This section looks for the biaxial strain in the (0001) plane that brings the volume per atom of AlGaAsP (P3m1) to 21.196 Å³ within 0.030 Å³. Each run is a PBEsol calculation in VASP 6.6.1. Runs can only be done at the following settings: -1, -0.5, 0, +0.5 and +1 %.

The first run, at 0 %, gives 21.515 Å³. It helps to remember that stretching a crystal usually gives it more volume. Our value is too high, so -1 % is the next setting on the right side, and it gives 21.185 Å³. That is close enough to 21.196 Å³, and the search ends after two runs.